To find the biaxial strain in the (001) plane at which MgZnF4 (P-42_1m) has a mean nearest-neighbour distance of 2.0181 Å (within 0.0008 Å), I did a series of SevenNet-0+D3(BJ) runs with SevenNet 0.13.0. I should mention that I'm limited to -1, 0, +1 and +2 %, and runs at any other setting aren't possible.

The first run, at 0 %, gave 2.0084 Å.

So far the value had come out too low. As stretching a crystal usually moves its atoms apart, the sensible next step was +1 %, and that run gave 2.0177 Å.

That falls within the tolerance, so no further runs were needed.